Task: among 13 crystals of space group P1, find one with a transverse speed of sound of 2.947 km/s ± 0.070 km/s. Candidates are calculated one by one with MACE-MPA-0+D3(BJ) in MACE 0.3.16. The table below lists the volume per atom for each candidate, as obtained in earlier calculations.

```
candidate	volume per atom (Å³)
Al5GaIn2O12	10.9
YAl2Ga2InN6	12.5
Hg2GeSnAs3P	25.7
Li2SnS2O	17.8
SiGe2PbN4O2	14.5
GaInP6O18	12.8
Ti2SiGeN4O2	14.7
SiGe3N4O2	13.4
Al2GaSbAsP	23.5
SiGe2SnO8	15.5
Ge2SnS5O	22.8
Al3Ga2InAs2P4	21.9
TiVP4O14	13.1
```

Earlier results for crystals of space group P1 show that those with a larger volume per atom mostly have a lower transverse speed of sound. This trend, which holds for crystals of space group P1, was used to guide the choice.

Al3Ga2InAs2P4 is calculated first: 3.221 km/s. Above target, hence a candidate with a larger volume per atom: Al2GaSbAsP (volume per atom 23.5 Å³) gives 2.902 km/s. This result meets the target of 2.947 km/s, so the crystal sought has been found, after two runs.